The aim here is to find the biaxial strain in the (0001) plane at which the volume per atom of Cs4CdNi3F12 (R-3m) reaches 17.14 Å³, within 0.04 Å³. Calculations with r2SCAN in VASP provide the answer. Because runs can only be performed at 0, +1.2, +2.4 and +3.6 %, the question comes down to choosing among these settings.

At +3.6 %, the opening run comes out at 17.42 Å³. It is known that stretching a crystal usually gives it more volume. Since the value found so far is too high, the search shifts accordingly to +1.2 %, where the result is 16.90 Å³.

A linear estimate from the last two runs points to roughly +2.3 %, so the next run uses the nearest available setting, +2.4 %, and yields 17.16 Å³. This result is close enough to the target of 17.14 Å³, and the search stops.